Search among crystals that contain niobium for a crystal with a specified maximum zone-centre phonon frequency without LO shift

We searched 12 crystals that contain niobium for a crystal whose maximum zone-centre phonon frequency without LO shift equals 686 cm⁻¹ to within 20 cm⁻¹, calculating one candidate at a time with PET-MAD-S 1.6 in UPET. Previously calculated values of the bulk modulus for the candidates are summarised below.

```
candidate         bulk modulus (GPa)
ScNbMo2 (P2/m)                153.79
TaNbSe8 (P422)                 43.81
NbMo (Cmme)                   146.77
ZrTi2NbN4 (Cmmm)              242.47
NbWC (P4/nmm)                 275.80
TiNbN2 (P-3m1)                243.53
Nb2W2Mo (C2/m)                172.87
ZrTi2Nb2N5 (R3m)              239.66
Zr3Nb3Ga2 (Pmm2)              106.10
Nb2WGe6 (C222)                145.44
TiTaNbC3 (P3m1)               236.86
Ta2Nb2WC5 (R-3m)              254.78
```

Earlier results for crystals that contain niobium had shown a tendency for those with a higher bulk modulus to have a higher maximum zone-centre phonon frequency without LO shift as well, and the search made use of this.

A first calculation for ZrTi2NbN4 yielded a maximum zone-centre phonon frequency without LO shift of 590 cm⁻¹.

The next candidate, NbWC, was chosen for its higher bulk modulus of 275.80 GPa, because the previous value was too low. It gave 694 cm⁻¹.

With this result, the crystal that was looked for had been found.